Here the search is over 11 crystals that contain iron for a net spin moment per atom of 0.386 μB, allowing 0.040 μB. The calculations are done one at a time with r2SCAN+rVV10 in VASP 6.6.1. All structures used here come from an earlier relaxation with rev-vdW-DF2. For each candidate we already have the density of states near the Fermi level from earlier calculations:

```
candidate  structure  DOS within 0.2 eV of the Fermi level (states/eV per atom)
FeNiTeSe        Pmm2                                                       0.96
FeI2           P-3m1                                                       0.89
FeAgH4          Cmmm                                                       0.47
FeI2       CdI2 type                                                       0.89
FeCl2           R-3m                                                       0.70
FeSnS3           R3m                                                       0.45
FeCuI4            Cm                                                       0.70
FeTe          P4/nmm                                                       0.57
MnFeTeSe        Pmm2                                                       0.55
Fe2PCl          P4mm                                                       0.52
FeCl2          P-3m1                                                       0.70
```

In crystals that contain iron, the density of states near the Fermi level and net spin moment per atom have tended to move together in earlier results: a higher density of states near the Fermi level mostly means a larger net spin moment per atom. That guides the search. Starting with FeI2 (P-3m1), the calculated net spin moment per atom is 1.333 μB. That is too high, so the next candidate should have a lower density of states near the Fermi level: FeAgH4, with 0.47 states/eV per atom. It gives 0.363 μB. So this is the one, and the search ends after two runs.